I wanted to find out which of 10 crystals of space group Pnnm had a density of 10.34 g/cm³, within 0.20 g/cm³. The candidates were calculated one at a time with PET-OMat-S in UPET.

The known mean atomic mass of the candidates is listed in the next table.

\begin{tabular}{lr}
\hline
candidate & mean atomic mass (u) \\
\hline
NiAs2 & 70 \\
CuPdSn2 & 102 \\
FeTe2 & 104 \\
CoNiAs2 & 67 \\
FeSe2 & 71 \\
FeS2 & 40 \\
Ag3Pd & 108 \\
PtGe2 & 113 \\
FeAs2 & 69 \\
RuP2 & 54 \\
\hline
\end{tabular}

Among crystals of space group Pnnm, a higher mean atomic mass had mostly come with a higher density in earlier results, so this trend was followed when picking candidates.

The search began with FeTe2. Its density came out as 8.10 g/cm³.

To bring the value up, a candidate with a higher mean atomic mass was needed. The choice was PtGe2, at 113 u, and its result was 10.35 g/cm³.

This crystal was therefore the one sought, found after two runs.